The aim is to find, among 11 crystals that contain zinc, one with a minimum direct gap of 1.39 eV ± 0.09 eV. Candidates are calculated one by one with optB88-vdW in VASP 6.6.1. The geometries used here come from a prior PBEsol relaxation.

For each candidate, the mean atomic mass is known in advance. The values are:

```
candidate        mean atomic mass (u)
MgZnO2 (R-3m)                    30.4
Zn3Cd2S5 (R3m)                   58.1
Zn6Te5Se (P3m1)                  92.4
ZnSnO3 (R-3)                     46.4
ZnCdSe2 (P3m1)                   83.9
HfZn2SnO6 (R3)                   52.4
Mg5Zn3O8 (R3m)                   27.9
MgZn2O3 (Immm)                   33.8
TiZnO3 (R-3c)                    32.2
Zn4SiGeO8 (I-4)                  35.0
Mg5Zn3Se8 (R3m)                  59.3
```

Earlier results for crystals that contain zinc show that those with a higher mean atomic mass mostly have a smaller minimum direct gap. This guides the choice.

1. We start with Zn4SiGeO8, which gives 2.56 eV.
2. The result exceeds the target. We move to Zn3Cd2S5, with a higher mean atomic mass of 58.1 u, and get 1.39 eV.

That is within the tolerance, so this crystal is the one sought. The search took two runs.